Here is the question. Which of these 15 crystals of space group P3m1 that contain sulfur has a mean nearest-neighbour distance of 2.4986 Å, within 0.0100 Å? We calculate the mean nearest-neighbour distance one candidate at a time, with PBEsol in GPAW. One thing is known in advance: the mean atomic mass. This table gives it for each candidate.

```
candidate	mean atomic mass (u)
ZnS	48.7
CaZnHgS3	67.0
Zn2HgTe2S	103.1
CdCu3S4	53.9
GaCuS2	49.3
Hg2SeS	128.1
Zn3Hg3Se5S	102.1
MgZnCd2S4	55.3
Mg3Zn3Se2S4	46.3
Cu6TeSeS4	59.7
Mn2HgS3	67.8
Mg3Hg5SeS7	86.2
Cd4TeSeS2	90.0
Cd6Te3Se2S	103.9
InAuS2	94.0
```

Earlier results give us a hint for crystals of space group P3m1 that contain sulfur. Those with a higher mean atomic mass mostly have a larger mean nearest-neighbour distance as well. We let this guide the choice.

We calculate Mn2HgS3 first and get 2.4238 Å.

We fell short. So we pick Mg3Hg5SeS7, which has a higher mean atomic mass of 86.2 u. The result is 2.5056 Å.

That result falls inside the tolerance. The search ends here with this crystal, after two runs.